Searching among films with (110) faces for a target electron affinity

We search 13 films with (110) faces for one whose electron affinity equals 5.077 eV within 0.080 eV. Each candidate requires a calculation with r2SCAN+rVV10, carried out in VASP 6.6.1. The calculations use structures that had previously been relaxed with r2SCAN.

The table below lists the band gap of every candidate, taken from earlier calculations.

| candidate | crystal structure | film | band gap (eV) |
|---|---|---|---|
| MgSiAs2(110) | I-42d | 8.4 Å | 1.1 |
| HgS(110) | zinc blende | 16.7 Å | 0.5 |
| SiGe(110) | zinc blende | 5.9 Å, H-capped | 1.8 |
| ZrSiO4(110) | I4_1/amd | 9.4 Å | 4.7 |
| CdSe(110) | zinc blende | 4.3 Å | 2.2 |
| HgSe(110) | zinc blende | 4.3 Å | 1.4 |
| ZnS(110) | zinc blende | 9.5 Å | 2.9 |
| BP(110) | zinc blende | 19.2 Å | 0.6 |
| LaVO4(110) | I4_1/amd | 10.5 Å | 3.2 |
| Mg2SeS(110) | P4/mmm | 8.0 Å | 2.9 |
| Ga3AsN2(110) | Cmc2_1 | 10.3 Å | 1.5 |
| PbTe(110) | rock salt | 9.1 Å | 1.2 |
| BeSnAs2(110) | I-42d | 15.8 Å | 0.6 |

Among films with (110) faces, a larger band gap has mostly been found together with a smaller electron affinity in earlier results. The search makes use of this.

Starting with ZrSiO4(110), the electron affinity is found to be 3.445 eV. The result falls short of the target. The next candidate therefore has a smaller band gap: SiGe(110) (1.8 eV), which gives 3.106 eV. This departs from the rule of thumb: SiGe(110) lies further from the target. The band gap is thus not the only factor, and the search proceeds. Since the value lies below the target, HgS(110) follows, with its smaller band gap of 0.5 eV. It yields 5.261 eV. The value is above the target, which points to a larger band gap. Accordingly, BP(110) (band gap 0.6 eV) is calculated and gives 5.098 eV. This agrees with the target of 5.077 eV within the tolerance, which identifies the crystal sought after four runs.